The density of Nb2O5 (C2/m) was calculated with the unnamed code at the r2SCAN+rVV10 level for several values of the biaxial strain in the (100) plane, until a value of 4.56 g/cm³ was reached within 0.01 g/cm³. No runs are possible at settings other than -1.5, -0.75, 0, +0.75 and +1.5 %.

At 0 %, a value of 4.53 g/cm³ was obtained.
The value obtained so far was too low. Since stretching a crystal usually lowers its density, the search moved to −1.5 %, which gave 4.60 g/cm³.
The target is reached at about −0.64 % according to a straight line through the last two results. At −0.75 %, the closest available setting, 4.57 g/cm³ was found.
This is within the tolerance, and the search was therefore ended.